Identification of a crystal with a target Young's modulus among crystals of space group P3m1

A crystal with a Young's modulus of 356 GPa, within 20 GPa, was searched for among 10 crystals of space group P3m1. To this end, the Young's modulus was computed with the unnamed plane-wave code, using PBEsol, for one candidate at a time. The volume per atom of each candidate, as known from earlier calculations, is listed in the following table.

| candidate | volume per atom (Å³) |
|---|---|
| TiWN | 11.920 |
| TaMo2CN2 | 10.266 |
| ZnHgTeSe | 28.237 |
| HfVWC3 | 10.343 |
| Hf2NbC2N | 11.600 |
| In6AsP5 | 25.831 |
| AlGa5SbP5 | 21.434 |
| Al5InP6 | 21.222 |
| Al2InAs2P | 23.660 |
| MgCdHgSe3 | 27.683 |

Earlier results for crystals of space group P3m1 show that those with a larger volume per atom mostly have a lower Young's modulus. This trend was used to guide the choice of candidates.

1. A value of 81 GPa was obtained for the first candidate, In6AsP5.
2. A crystal with a smaller volume per atom was required, since the result was too low. For TiWN, with 11.920 Å³, the calculation yielded 364 GPa.

With this value, the crystal sought was found, and no further candidates were examined.